### Screening indium-doped crystals that contain sulfur for a target substitution energy

Which of 15 indium-doped crystals that contain sulfur has a substitution energy within 0.1 eV of 1.5 eV? Candidates are calculated one by one with PBEsol in VASP 6.6.1.

Earlier calculations give the change in volume per atom for every candidate, as shown in the following table.

| candidate | crystal structure | defect | change in volume (%) |
|---|---|---|---|
| ZnS | zinc blende | In-doped, cell of 32 atoms | 2.854 |
| Hg2TeS | R3m | In-doped, cell of 28 atoms | 0.755 |
| AlTlS2 | P6_3/mmc | In-doped, cell of 32 atoms | 2.072 |
| TiS2 | I4_1/amd | In-doped, cell of 24 atoms | 3.655 |
| CdS | wurtzite | In-doped, cell of 36 atoms | 0.979 |
| Mg3Se2S | Imm2 | In-doped, cell of 30 atoms | 1.897 |
| Zn6SeS5 | P3m1 | In-doped, cell of 36 atoms | 2.700 |
| Cd3TeSeS | P3m1 | In-doped, cell of 36 atoms | 0.912 |
| MgZn3Se2S2 | P3m1 | In-doped, cell of 32 atoms | 2.523 |
| MgZn5Se3S3 | P3m1 | In-doped, cell of 36 atoms | 2.425 |
| ZnCu2GeS4 | I-42m | In-doped, cell of 40 atoms | 1.284 |
| CuSbS2 | Pnma | In-doped, cell of 32 atoms | 1.926 |
| MgCdHgS3 | P3m1 | In-doped, cell of 24 atoms | 1.268 |
| Cu2HgSiS4 | Pmn2_1 | In-doped, cell of 32 atoms | 0.836 |
| ZnHgS2 | P3m1 | In-doped, cell of 32 atoms | 0.599 |

The choice is guided by earlier results for indium-doped crystals that contain sulfur: a higher substitution energy is mostly found where the change in volume per atom is larger.

The first candidate is In-doped Cd3TeSeS, with a substitution energy of 0.7 eV. Since the value is below the target, a crystal with a larger change in volume per atom is chosen next. This is In-doped ZnCu2GeS4 (1.284 %), which gives −0.2 eV. For In-doped ZnCu2GeS4, the result departs from the rule of thumb and moves away from the target. Factors besides change in volume per atom play a role here. The search proceeds. Since the value is below the target, a crystal with a larger change in volume per atom is chosen next. This is In-doped Zn6SeS5 (2.700 %), which gives 1.7 eV. Fitting a straight line to the last two points gives a target change in volume per atom near 2.551 %. In-doped MgZn3Se2S2, with 2.523 %, is the nearest candidate left and gives 1.5 eV. This crystal meets the target, which ends the search.